The question is which of 13 crystals of three elements has a transverse speed of sound of 5.62 km/s, within 0.10 km/s. The transverse speed of sound is calculated with MACE-MPA-0 in MACE 0.3.16, one candidate at a time. The table below lists the volume per atom for each candidate, taken from earlier calculations.

| candidate | volume per atom (Å³) |
|---|---|
| VSi4C5 (R3m) | 10.8 |
| InCu3O2 (Cmme) | 15.8 |
| ZrZn2Al (P4/mmm) | 16.8 |
| MgHgS2 (P-4m2) | 25.1 |
| BaLiBi (P-6m2) | 34.6 |
| HfCo2Cu (P3m1) | 13.9 |
| Ta3Si4Ge2 (Fmm2) | 15.2 |
| Si3CO8 (C2) | 12.3 |
| CoCu3Sb2 (P4mm) | 15.6 |
| ZrTiSi2 (Pmmm) | 16.5 |
| Mg6ZnSe7 (R-3m) | 20.6 |
| Al2PN (P-4m2) | 14.8 |
| GaCo4Ni3 (P4/mmm) | 11.3 |

The choice is guided by earlier results for crystals of three elements, in which the transverse speed of sound mostly falls as the volume per atom rises.

The calculation for Si3CO8, the first candidate, yields a transverse speed of sound of 4.38 km/s. To bring the result up, a crystal with a smaller volume per atom is needed, and VSi4C5, with a volume per atom of 10.8 Å³, gives 5.59 km/s. The value is close enough to the target of 5.62 km/s, so the search ends with this crystal.